**Screening films that contain germanium for a set ionisation energy**

Candidate by candidate, PBE calculations in CP2K test 10 films that contain germanium for an ionisation energy within 0.10 eV of 4.37 eV. A prior relaxation with r2SCAN fixes the crystal structures used here.

The table below shows the band gap of every candidate, taken from earlier calculations.

| candidate | crystal structure | film | band gap (eV) |
|---|---|---|---|
| GeSnO4(001) | I4_1/a | 5.4 Å | 1.46 |
| Si2GeSn(11-20) | P3m1 | 6.2 Å, H-capped | 2.06 |
| SiGe(10-10) | P6_3mc | 13.6 Å, H-capped | 0.66 |
| Ge2SnTe2Se(11-20) | P3m1 | 4.2 Å | 0.90 |
| Si3Ge(110) | Cmcm | 6.3 Å, H-capped | 1.52 |
| Si2Ge3Sn(100) | I-4m2 | 6.1 Å, H-capped | 1.10 |
| Si3Ge2Sn(11-20) | P3m1 | 4.0 Å, H-capped | 2.06 |
| TiGeO4(010) | Cmmm | 9.8 Å | 0.76 |
| GeO2(001) | P4_12_12 | 10.8 Å | 2.21 |
| SiGeO4(110) | I4_1md | 8.6 Å | 3.01 |

Earlier results for films that contain germanium show that those with a larger band gap mostly have a higher ionisation energy as well. This trend guides the choice of candidates.

GeSnO4(001) goes first, with an ionisation energy of 7.65 eV. To bring the value down, we try SiGe(10-10), with a band gap of 0.66 eV, which is smaller. It returns 4.34 eV. This crystal fits the target, and the search finishes after two runs.